For ZrO2 (Pca2_1), we search for the biaxial strain in the (001) plane that gives a minimum direct gap of 5.918 eV within 0.010 eV. The runs use HSE06@PBE in GPAW. Structural relaxation was done separately, with PBEsol. Calculations are available only at -3, -2, -1 and 0 %.

We start at 0 %. This gives 6.061 eV.

The search began at an end of the available settings. That result exceeds the target. The next candidate is −1 %, on the only side left. It yields 5.993 eV.

Drawing a straight line through the last two results points to about −2.1 %. At the nearest setting, −2 %, the result is 5.922 eV.

This is within the tolerance of the target, so the search stops.